# Finding the biaxial strain in its plane that gives ZrSnTe2Se2 (single layer) a chosen film height

The target is a film height of 3.449 Å for ZrSnTe2Se2 (single layer), within 0.010 Å, and the variable to adjust is the biaxial strain in its plane. Each run was a calculation with PBEsol in VASP 6.6.1. Because the available runs cover just -3, -1.5, 0, +1.5 and +3 %, the question can only be answered to the resolution of these settings.

At −1.5 %, the first calculation gives 3.484 Å. This is too high, and one run does not show which way to go, so a second run was made at 0 %. It gives 3.426 Å. No setting gave a result within the tolerance. The target of 3.449 Å lies between the results for −1.5 % and 0 %, which are neighbouring settings, but neither is close enough. The nearer of the two is 0 %, with 3.426 Å, and a straight line between the two results reaches the target at about −0.6 %.